### Sr2TaSnO6 (P4/mmm): pressure required for a given density

Problem: at which pressure does the density of Sr2TaSnO6 (P4/mmm) reach 6.995 g/cm³, within 0.030 g/cm³? Calculations with PET-OMat-S in UPET answer this. Runs can be carried out at 0, 2.5, 5 and 10 GPa and at no other setting.

The first run, at 0 GPa, gives 6.707 g/cm³.

With the value too low, the next setting is chosen on the side indicated by physics: pressure raises the density. This gives 5 GPa, with the result 6.998 g/cm³. The tolerance is met, so no further run is needed.